## Value of the biaxial strain in the (0001) plane for a chosen mean nearest-neighbour distance in ZnO (wurtzite)

Calculations with rigid-ion Morse in LAMMPS are used to find the biaxial strain in the (0001) plane that brings the mean nearest-neighbour distance of ZnO (wurtzite) to 1.971 Å, within 0.001 Å. Calculations are available only at the following settings: -1.5, -0.75, 0, +0.75 and +1.5 %.

Starting at +0.75 %, the value comes out as 1.966 Å. The result is too low, and because stretching a crystal usually moves its atoms apart, the next setting is +1.5 %. It yields 1.971 Å. This is within the tolerance, which ends the search after two runs.